# Screening point defects in crystals that contain niobium for a set defect formation energy

The task: find, among 8 point defects in crystals that contain niobium, a crystal whose defect formation energy comes within 0.1 eV of 3.3 eV. UPET 0.3.1 computes one candidate after the other with PET-OMat-S.

Earlier work has calculated the maximum shift of a host atom for all candidates. The table lists them.

\begin{tabular}{lrrr}
\hline
candidate & crystal structure & defect & max. shift of a host atom (Å) \\
\hline
Ti3NbSi4 & Pmmm & Si vacancy (site 1 of 2), cell of 31 atoms & 0.077 \\
TiNb4CN4 & C2/m & Nb vacancy (next to 2 C and 4 N), cell of 29 atoms & 0.156 \\
Zr3NbC2N2 & R-3m & Zr vacancy (next to 3 C and 3 N), cell of 31 atoms & 0.132 \\
Ta2NbRu3 & P4/mmm & Ta-on-Nb antisite, cell of 24 atoms & 0.014 \\
Hf5NbAl2C4 & P3m1 & Al vacancy (next to 6 Al, 3 Hf and 3 Nb), cell of 35 atoms & 0.062 \\
TaNbC2 & P-6m2 & H interstitial, cell of 37 atoms & 0.048 \\
HfTi2NbN4 & Pmm2 & Ti vacancy (site 2 of 2), cell of 31 atoms & 0.098 \\
Ti2TaNbRu4 & P4/mmm & Nb vacancy, cell of 31 atoms & 0.084 \\
\hline
\end{tabular}

Earlier results for point defects in crystals that contain niobium show that those with a larger maximum shift of a host atom mostly have a higher defect formation energy as well. This trend guides the choice of candidates.

1. First up is the Si vacancy in Ti3NbSi4, yielding 2.0 eV.
2. That is too low, so we pick a crystal with a larger maximum shift of a host atom: the Zr vacancy in Zr3NbC2N2, with 0.132 Å. It gives 4.6 eV.
3. On a straight line, the target sits at a maximum shift of a host atom around 0.105 Å. We pick the Ti vacancy in HfTi2NbN4, whose maximum shift of a host atom of 0.098 Å comes closest, and obtain 2.5 eV.

After three runs, the search ends without a match. The results so far and the rule that guides the search put the maximum shift of a host atom of the wanted crystal between 0.098 Å and 0.132 Å, yet none of the untried candidates falls in that range. The closest result belongs to the Ti vacancy in HfTi2NbN4, at 2.5 eV.